For Al2Ga (I4/mmm), the density should reach 4.419 g/cm³, within 0.020 g/cm³. The task is to find the pressure at which this happens. Each run is a PET-OMAD-S calculation in UPET. Runs are possible only at the following settings: 0, 2.5, 5 and 7.5 GPa.

The first calculation is at 7.5 GPa. The result is 4.519 g/cm³.

So far the result is too high. Since pressure raises the density, the next setting should be 2.5 GPa. The run with 2.5 GPa gives 4.294 g/cm³.

Following a straight line through the last two points, the target lies near 5.3 GPa. The next run is therefore at 5 GPa. It gives 4.413 g/cm³.

This result is within the tolerance of the target. The search ends here.